## Tuning the volume per atom of Si6Ge5Sn (P3m1) by strain along [0001] under uniaxial stress

Target: a volume per atom of 22.11 Å³ for Si6Ge5Sn (P3m1), within 0.03 Å³. Setting varied: strain along [0001] under uniaxial stress. Method: PBEsol in GPAW 26.7.0. Values are available at -2, -1, 0, +1 and +2 %. Other settings have no entries.

First run: at +2 %, 22.52 Å³. So far the result is too high. We know that stretching a crystal usually gives it more volume. This points to +1 %, which gives 22.39 Å³. Drawing a straight line through the last two results puts the target near -1.2 %. The closest setting we can use is -1 %. The result is 22.12 Å³. That is within the tolerance. In total the search took three runs.